# Screening crystals of space group Imma that contain tin for a target mean nearest-neighbour distance

The task is to find, among 10 crystals of space group Imma that contain tin, a crystal with a mean nearest-neighbour distance of 3.04 Å to within 0.03 Å. Each candidate is calculated in turn with r2SCAN in VASP 6.6.1.

The mean atomic mass is already known for every candidate and is listed in the table below.

\begin{tabular}{lr}
\hline
candidate & mean atomic mass (u) \\
\hline
TiSnS4 & 49 \\
ZrSnS4 & 56 \\
PdSnS2 & 72 \\
WSnTe4 & 135 \\
ZrSnSe4 & 88 \\
SnSO & 56 \\
InCuSnO4 & 52 \\
Sn & 119 \\
GeSnTe2 & 112 \\
HfSnS4 & 71 \\
\hline
\end{tabular}

For crystals of space group Imma that contain tin, earlier results indicate that the mean nearest-neighbour distance is mostly larger where the mean atomic mass is higher, and the search made use of this.

The first candidate is PdSnS2, whose mean nearest-neighbour distance comes out as 2.43 Å. To raise the result, we choose a crystal with a higher mean atomic mass, Sn at 119 u, which gives 3.04 Å. Since this result lies within the tolerance, the crystal is the one sought, and no further candidates were needed.